Which biaxial strain in the (0001) plane gives Al2InP3 (P3m1) the mean nearest-neighbour distance we want?

At which biaxial strain in the (0001) plane does the mean nearest-neighbour distance of Al2InP3 (P3m1) reach 2.411 Å, within 0.001 Å? We answer this with PBE calculations in SIESTA 5.4.2. You can only run the calculation at the following settings: -3.6, -2.4, -1.2 and 0 %.

Starting at 0 %, we obtain 2.419 Å. The current value is too high. We know that stretching a crystal usually moves its atoms apart. That points to −2.4 % as the next setting, and it gives 2.405 Å.

A linear estimate based on the last two runs points to about −1.4 %. We take the nearest available setting, −1.2 %, which gives 2.412 Å. This is within the tolerance, so the search ends here.